I looked for a crystal among 11 crystals of space group Pm that contain arsenic whose minimum direct gap is 0.257 eV, allowing 0.050 eV either way, using r2SCAN in VASP on one candidate at a time. The crystal structures were relaxed beforehand with PBEsol, not with the method used here. I already have the mean atomic mass for all candidates, as follows.

| candidate | mean atomic mass (u) |
|---|---|
| BaSrIn2As2 | 100.74 |
| AlIn3Sb2As2 | 95.60 |
| GaInAs2 | 83.60 |
| Ga2In2SbAs3 | 89.45 |
| Al4Ga4SbAs7 | 64.56 |
| GaInAsP | 72.61 |
| AlGa2InSb2As2 | 84.33 |
| SbAsTe2S | 96.79 |
| Al8SbAs7 | 53.88 |
| GaAlAs2 | 61.64 |
| AlGaAsP | 50.65 |

The choice is guided by earlier results for crystals of space group Pm that contain arsenic, where a higher mean atomic mass has mostly come with a smaller minimum direct gap.

My first calculation is for GaAlAs2. The result is 1.382 eV. To bring the value down I go to a higher mean atomic mass: SbAsTe2S at 96.79 u gives 0.275 eV. I stopped here, since this crystal fits the target of 0.257 eV.